Determination of the biaxial strain in the (10-10) plane at which GaInN2 (P3m1) attains a given maximum zone-centre phonon frequency without LO shift

The question to be answered is at which biaxial strain in the (10-10) plane the maximum zone-centre phonon frequency without LO shift of GaInN2 (P3m1) reaches 593.6 cm⁻¹, within 2.0 cm⁻¹. It is answered by calculations with PET-OMat-S in UPET. It is assumed that runs are possible at -1, 0, +1 and +2 % and at no other settings.

The first run, at 0 %, gives 620.9 cm⁻¹.

As the result lies too high and one run gives no direction, a second calculation is carried out at +2 %. It yields 593.3 cm⁻¹. The required value, 593.6 cm⁻¹, is reproduced within the tolerance, and the search is concluded.